The biaxial strain in the (100) plane at which CaTaNb2O6 (Amm2) reaches the wanted mean nearest-neighbour distance

The question was which biaxial strain in the (100) plane brings the mean nearest-neighbour distance of CaTaNb2O6 (Amm2) to 2.002 Å, give or take 0.001 Å. I answered it with PBEsol runs in Quantum ESPRESSO. Keep in mind that the settings are limited to -4.5, -3, -1.5 and 0 %.

The first run, at 0 %, gave 2.020 Å. The value so far is too high. We know that stretching a crystal usually moves its atoms apart. So I tried -1.5 % next. It gives 2.009 Å.

Drawing a straight line through the last two points gives about -2.5 %. The closest I could run was -3 %, which gave 2.001 Å. This lies within the tolerance of the target. The search took three runs.